# Finding the pressure that sets the volume per atom of Ti2AlAuO6 (Pmm2)

At which pressure does the volume per atom of Ti2AlAuO6 (Pmm2) reach 10.861 Å³, within 0.200 Å³? We answer this with PBEsol calculations in GPAW. The search is limited to 0, 5, 10 and 15 GPa. Runs at other settings are not possible.

First run: 5 GPa, giving 11.182 Å³. So far the result is too high. We know that pressure lowers the volume per atom. This points to 10 GPa, which gives 10.749 Å³. This is within the tolerance, so the search ends. Exactly 10.861 Å³ would need about 8.71 GPa, by interpolation between runs.